**Tuning the minimum direct gap of Al2AsP (R3m) by thickness of a film with (11-20) faces**

Looking for the thickness of a film with (11-20) faces that gives Al2AsP (R3m) a minimum direct gap of 0.992 eV (within 0.060 eV). Using HSE06 in VASP. Before these runs, all structures were relaxed with PBE. We can compute at 6, 9.9, 13.9 and 17.9 Å and at no other settings.

First run at 9.9 Å: 1.972 eV. Value too high so far. Direction unknown, so tried 13.9 Å. Got 1.989 eV.

Direction was wrong. Other side, 6 Å, gives 0.980 eV. This meets the target of 0.992 eV. Done after three runs.